Target: an in-plane stress of −2.3 GPa for YIr2 (cubic Laves), give or take 0.2 GPa. The setting to find is the biaxial strain in the (001) plane. Calculations are done with PET-MAD-S 1.6 in UPET 0.3.1. The available settings are -1, -0.5, +0.5 and +1 %. There are no runs at any other setting.

We start at +0.5 %. That gives 1.1 GPa. Current value: too high. The physics says that more stretching needs more tensile stress, so the next setting is −0.5 %, and it yields −1.2 GPa. Draw a straight line through the last two points: it hits the target near −0.98 %. We take −1 %, the closest setting, and get −2.3 GPa. So −1 % is the answer, with −2.3 GPa. We needed three runs.